The task is to find the strain along [110] under uniaxial stress at which NbP (I4_1md) has a transverse strain of −0.378 %, within 0.040 %. Calculations with PET-OMAD-S, run in UPET, provide the answer. The available runs cover -1.6, -0.8, +0.8 and +1.6 % and nothing in between.

The first run, at −0.8 %, gives 0.211 %. The value so far is too high. Since a crystal that is stretched in one direction usually shrinks across it, the next setting to try is +0.8 %, which gives −0.183 %.

A linear estimate from the last two results points to about +1.59 %. We run the nearest available setting, +1.6 %, and get −0.363 %. This lies close enough to the target to end the search.

For reference, the runs appear below in the sequence in which they were made.

```
strain (%)  transverse strain (%)
−0.8                        0.211
0.8                        −0.183
1.6                        −0.363
```